To find the biaxial strain in the (001) plane that brings the mean nearest-neighbour distance of WO3 (ReO3 type) to 1.922 Å (within 0.002 Å), a series of BLYP calculations was run in SIESTA 5.4.2. Only the following settings can be checked: -1.5, -0.75, 0, +0.75 and +1.5 %.

Run 1 was made at 0 % and gave 1.934 Å. At this stage the value is too high. Given that stretching a crystal usually moves its atoms apart, -1.5 % is the setting to try. It returns 1.913 Å. Drawing a straight line through the last two results puts the target near -0.86 %. At -0.75 %, the nearest setting available, the result is 1.923 Å. This lies within tolerance of the target of 1.922 Å, and the search ends after three runs.